Which number of layers gives PbBr2 (R-3m) a band gap of 2.31 eV, to within 0.02 eV? Runs with rVV10 in Quantum ESPRESSO 7.5 settle the question. You can run the calculation only at 1, 2, 3 and 5 layers.

At 2 layers, the first calculation yields 2.49 eV.

Too high, and with only one point you cannot tell the direction. The next run, at 5 layers, gives 2.32 eV. That meets the target within the tolerance. The search ends here, after two runs.